The search described below seeks the biaxial strain in the (0001) plane at which ZnCd5S6 (R3) has a band gap of 1.287 eV, within 0.004 eV, with every run done with PBE+D3(BJ) in CP2K 2026.2. The geometries were taken from an earlier relaxation with PBEsol. Runs are available at -3, -2, -1 and 0 % and at no other settings, which means the setting in question can only be one of these.

The search begins at 0 %, where the result is 1.301 eV. The first run sat at one end of the available settings, and its value came out too high. That left settings on one side only, so the search moved to −2 %, which gave 1.260 eV. A linear estimate from the last two results places the target near −0.7 %. The closest setting available is −1 %, where the value is 1.286 eV. After three runs, the setting −1 % gives 1.286 eV and thus meets the target of 1.287 eV.